Which of the 9 crystals that contain sulfur reaches a minimum direct gap of 1.8 eV, within 0.1 eV? To answer this, optB86b-vdW calculations in VASP are run for one candidate at a time. The table below lists the mean nearest-neighbour distance for each candidate, taken from earlier calculations.

```
candidate,structure,mean nearest-neighbour distance (Å)
MoSeS,P-3m1,2.455
Cd5Se3S2,I-4m2,2.600
ZrSeS,P3m1,2.631
HfPbSO2,P4/mmm,2.326
ZnS,wurtzite,2.341
Ge4TeSeS2,Pm,2.547
Zn3PbTeSe2S,Pm,2.502
WS2,P6_3/mmc,2.415
Ge2TeS,R3m,2.730
```

Earlier results for crystals that contain sulfur show that those with a larger mean nearest-neighbour distance mostly have a smaller minimum direct gap, and this guides the choice.

1. For ZnS, the first candidate, the minimum direct gap comes out as 2.1 eV.
2. With the result too high, WS2 is chosen for its larger mean nearest-neighbour distance of 2.415 Å. It yields 1.8 eV.

This crystal is the one the search was looking for, found after two runs.